This section searches 10 crystals that contain zinc for a crystal with a maximum zone-centre phonon frequency without LO shift of 540.9 cm⁻¹, allowing a deviation of 20.0 cm⁻¹. Calculations with PBE in the unnamed plane-wave code are carried out for one candidate after another.

Values of the volume per atom for the candidates are known from earlier calculations and are collected below.

```
candidate,volume per atom (Å³)
MgZr4ZnO10 (Amm2),13.83
Zn3CdO4 (P3m1),13.36
LaZnNiSi (Cmmm),19.10
Y3ZnTlP4 (P-43m),30.34
MgZn (Pmma),17.99
Mg3Zn3N4 (P2/m),12.42
ZnPb2Cl6 (I4/mmm),24.98
ZnAlInO4 (R3m),11.59
TaZn2 (cubic Laves),14.93
ZnCdP4 (F222),20.87
```

In earlier results for crystals that contain zinc, those with a larger volume per atom mostly had a lower maximum zone-centre phonon frequency without LO shift. The search relies on this trend when choosing candidates.

For the first candidate, ZnCdP4, the calculated maximum zone-centre phonon frequency without LO shift is 441.3 cm⁻¹.

This is too low, so the next candidate should have a smaller volume per atom: MgZn, with 17.99 Å³. It gives 261.1 cm⁻¹.

The calculation for MgZn does not follow the expected trend and takes the result further from the target. This indicates that more than the volume per atom is involved, and the search carries on. Because the last result is too low, the search moves to a crystal with a smaller volume per atom, namely ZnAlInO4 (11.59 Å³). The result is 651.8 cm⁻¹.

A straight line fitted to the previous two results reaches the target at a volume per atom of about 13.41 Å³. Of those not yet calculated, Zn3CdO4 (13.36 Å³) comes nearest and yields 535.3 cm⁻¹.

That result is within the tolerance, so this is the crystal that was sought.